Which of 9 crystals that contain tungsten has a mean nearest-neighbour distance of 1.8653 Å, within 0.0300 Å? The mean nearest-neighbour distance is calculated with PBEsol in the unnamed plane-wave code, one candidate at a time. For all candidates the mean atomic mass is known and listed below.

| candidate | structure | mean atomic mass (u) |
|---|---|---|
| Ta3WMo2 | P4/mmm | 153.10 |
| Hf4W2SiGeO16 | P-4m2 | 59.93 |
| Al2W4CN | P-3m1 | 101.92 |
| HfTaWC3 | Imm2 | 96.55 |
| NbGa6W2 | C222 | 97.66 |
| Ni8W | I4/mmm | 72.60 |
| TiAl2W | P4/mmm | 71.42 |
| WB3 | R-3m | 54.07 |
| TaCuW2 | P4mm | 153.04 |

Earlier results for crystals that contain tungsten show that a higher mean atomic mass mostly goes with a larger mean nearest-neighbour distance. This guides the choice of candidates. For Ta3WMo2, the first candidate, the mean nearest-neighbour distance is 2.7685 Å. The value lies above the target, so Hf4W2SiGeO16 is chosen for its lower mean atomic mass, 59.93 u. It yields 1.8387 Å. This is within the tolerance, and the search stops at this crystal after two runs.